Runs with r2SCAN in the unnamed plane-wave code are used to find the biaxial strain in the (0001) plane at which Al4NiPt3 (R3) reaches a volume per atom of 14.050 Å³. A deviation of up to 0.010 Å³ is accepted. The runs are limited to -0.5, 0, +0.5 and +1 %.

The search begins with a run at 0 %, which gives 13.969 Å³. The value so far is too low. We know that stretching a crystal usually gives it more volume. This points to +1 % as the next setting. It gives 14.124 Å³. A straight line through the two latest points suggests +0.52 %. Running at +0.5 %, as close as the settings allow, gives 14.046 Å³. The tolerance is met, so the search ends. It took three runs in total.